# Looking through crystals that contain gallium for a given effective hole mass

Among 8 crystals that contain gallium, we want the one that reaches an effective hole mass of 0.21 mₑ, within 0.02 mₑ. We compute the effective hole mass with optB88-vdW in VASP, one crystal after another.

From earlier calculations we already have the band gap of each candidate, and we put them in a table.

| candidate | structure | band gap (eV) |
|---|---|---|
| YScGaN3 | P3m1 | 0.9 |
| GaBP2 | P-4m2 | 0.5 |
| YGaN2 | R-3m | 1.7 |
| GaBAsN | Amm2 | 1.4 |
| Ga4SeC2S | I-4 | 1.5 |
| AlGaSbAs | I2_12_12_1 | 0.5 |
| GaN | wurtzite | 1.8 |
| NaGa2AgTe4 | I-4 | 0.6 |

For crystals that contain gallium, earlier results tell us something useful: when the band gap is larger, the effective hole mass is mostly larger too. So we let the band gap steer the search.

The first candidate is GaN, which gives 0.43 mₑ.

The result is above the target, so we go for a smaller band gap. With GaBAsN, at 1.4 eV, we get 0.29 mₑ.

That is too high, so we pick a crystal with a smaller band gap: NaGa2AgTe4, at 0.6 eV, which gives 0.21 mₑ.

Here we find it: this is the crystal we are after.